### Matching a wanted volume per atom within crystals that contain silicon

Which of 9 crystals that contain silicon has a volume per atom of 10.81 Å³, within 0.20 Å³? We calculate the volume per atom one candidate at a time with r2SCAN in the unnamed code.

The following table gives the known mean atomic mass for all candidates.

| candidate | mean atomic mass (u) |
|---|---|
| MnAlCoSi (F-43m) | 42.2 |
| MgSiO3 (Pnma) | 20.1 |
| MoSi2 (Cmcm) | 50.7 |
| CdSiP2 (I-42d) | 50.6 |
| Ti6Si2Ge (P-62m) | 46.2 |
| YNbBe2SiGe (P-3m1) | 50.1 |
| Mg2SiO4 (P-3m1) | 20.1 |
| Zr2TiSiO8 (Cmm2) | 32.2 |
| TaPdSi (P-62m) | 105.2 |

Among crystals that contain silicon, a higher mean atomic mass has mostly gone with a larger volume per atom in earlier results, and the search uses this as a guide. The calculation for Ti6Si2Ge, the first candidate, yields a volume per atom of 15.86 Å³. Too high. The next choice is MgSiO3, whose mean atomic mass of 20.1 u is lower, and its result is 8.12 Å³. A linear estimate from the last two results gives a mean atomic mass of about 29.2 u. The closest remaining candidate is Zr2TiSiO8, at 32.2 u, which yields 10.88 Å³. This crystal falls within the tolerance and is therefore the match. The search took three runs.